## The Fermi velocity of crystals that contain silver: a targeted search

The question addressed here is which of 9 crystals that contain silver reaches a Fermi velocity of 2.7 ×10⁵ m/s, allowing a deviation of 0.3 ×10⁵ m/s. Candidates were calculated singly with LDA in VASP. For each candidate, the mean nearest-neighbour distance has already been calculated. These values are collected below.

```
candidate          mean nearest-neighbour distance (Å)
Ag2Cl (CdI2 type)                                2.687
Li2AgPb (F-43m)                                  2.829
AgRh (P3m1)                                      2.655
MnAgPtSn (F-43m)                                 2.755
CoCuAg (I4mm)                                    2.495
TaCoAgRu (Pmmm)                                  2.624
CdAg (CsCl type)                                 2.832
TiGa2Ag (P4/mmm)                                 2.744
InCuAgSn (P3m1)                                  2.580
```

For crystals that contain silver, earlier results indicate that the Fermi velocity is mostly higher where the mean nearest-neighbour distance is larger. The choice of candidates follows this tendency.

For Ag2Cl, the first candidate, the calculated Fermi velocity is 9.2 ×10⁵ m/s. As the result exceeds the target, the search moves to a smaller mean nearest-neighbour distance. The next candidate, CoCuAg (2.495 Å), yields 2.8 ×10⁵ m/s. This crystal meets the target within the tolerance and is the one sought.